## Crystals of space group P3m1 screened by minimum direct gap

Out of 13 crystals of space group P3m1, one with a minimum direct gap of 1.16 eV is sought, within 0.08 eV. Each candidate is calculated in turn with MS2 in VASP. The structures come from an earlier relaxation with PBE. For each candidate, the mean atomic mass is already available:

| candidate | mean atomic mass (u) |
|---|---|
| MgZn5Cd2Se8 | 75 |
| ScGaInN3 | 45 |
| Pb2SeS | 131 |
| Mg2SeS | 40 |
| TiCdSbN | 74 |
| Al7InN8 | 26 |
| AlGa2As3 | 65 |
| BaCd2TeC | 100 |
| Cd5PbTe5Se | 124 |
| Mg2Zn4SeS5 | 46 |
| MgHgAsBr | 95 |
| MgZn5Cd2S8 | 52 |
| Mg2Hg4SeS5 | 91 |

The search relies on a trend seen in earlier results for crystals of space group P3m1. Those with a higher mean atomic mass mostly have a smaller minimum direct gap. MgHgAsBr is calculated first. The result is 0.27 eV. Since the value is too low, AlGa2As3 is chosen next for its lower mean atomic mass, 65 u. It gives 0.90 eV. Joining the last two results by a straight line suggests a mean atomic mass of about 53 u. MgZn5Cd2S8, at 52 u, is the nearest remaining candidate and gives 1.99 eV. Given the rule of the search and the results of three runs, the wanted mean atomic mass should be between 52 u and 65 u. No candidate that has not yet been tried has a value in that span, so the search ends without a match. The best result was 0.90 eV, for AlGa2As3.